The question in this section is which of 13 crystals that contain aluminium has a minimum direct gap of 2.1 eV, to within 0.1 eV. The minimum direct gap was calculated one candidate at a time with PBEsol in VASP 6.6.1.

Earlier calculations give the volume per atom for every candidate, as shown in the following table.

```
candidate    structure  volume per atom (Å³)
Y5AlN6           P-6m2                15.820
Ba2TaAlO6       P4/mmm                12.832
Al2BAs3           Imm2                19.547
CaHfAl2O6        I-42m                 9.694
AlAuPt2F12         P-1                13.332
Al3AuAs2Se2      P-4m2                23.449
Al4As3P           Amm2                22.277
Sc2AlIn3N6        Amm2                11.535
Y3Ta2Al3O14         C2                13.628
Y2Al3B3N8           Pm                10.150
Al2Ga3InN6        P31m                11.632
AlB3As4          P-43m                15.893
KAlSiO4           P31c                14.487
```

For crystals that contain aluminium, earlier results suggest that a larger volume per atom usually goes with a smaller minimum direct gap. This trend helped to decide which candidate to try next.

The search started with Al2BAs3, giving a minimum direct gap of 0.9 eV. Since the result is too low, I moved to Y5AlN6, whose volume per atom is smaller at 15.820 Å³, and this gives 1.0 eV. The result falls short of the target, so Al2Ga3InN6 was chosen for its smaller volume per atom (11.632 Å³). It gives 2.1 eV. The result is within the tolerance of the target, which means this is the crystal being looked for. The search took three runs.